The pressure is sought at which Ga2B2AsN3 (Pmm2) has a lattice parameter b of 6.2952 Å (tolerance 0.0400 Å). Runs are done with LDA in CP2K 2026.2. Only 0, 2, 4, 6 and 8 GPa are available as settings for the runs.

Starting at 0 GPa, the result is 6.5993 Å. The result so far is too high, and pressure usually shortens the lattice parameters. On that basis the search continues with 2 GPa, which returns 6.2791 Å. The search ends here, since the result is close enough to the target. Total: two runs. An interpolation between the runs places exactly 6.2952 Å at about 1.90 GPa.